Which of 12 crystals that contain palladium has a mean nearest-neighbour distance of 2.89 Å, within 0.01 Å? We calculate the mean nearest-neighbour distance for one candidate at a time, with PET-MAD-S 1.6 in UPET 0.3.1. The mean atomic mass of every candidate is already known:

```
candidate     structure  mean atomic mass (u)
Pd3Pb2S2           R-3m                113.97
Au3Pd        Cu3Au type                174.33
CaPd2As2         I4/mmm                 80.55
InAu8Pd4Bi3      I4/mmm                171.45
LiZnPd2         Heusler                 71.29
PdRuSiGe           P2_1                 77.05
AuPd2              Immm                136.60
NbPd             P4/nmm                 99.66
Ti3Pd2           I4/mmm                 71.29
Au2PdSn2Sb        P-4m2                143.26
BaPd2TeC           P4mm                 97.96
PdSb2              Pa-3                116.65
```

Among crystals that contain palladium, a higher mean atomic mass mostly goes with a larger mean nearest-neighbour distance, according to earlier results. This helps us choose.

Candidate one is Pd3Pb2S2, and its mean nearest-neighbour distance is 2.53 Å.

That is too low, so the next crystal should have a higher mean atomic mass: InAu8Pd4Bi3, with 171.45 u. It gives 2.87 Å.

The result is below the target, so we move to a higher mean atomic mass. The crystal Au3Pd, at 174.33 u, gives 2.89 Å.

So this is the crystal we wanted, found after three runs.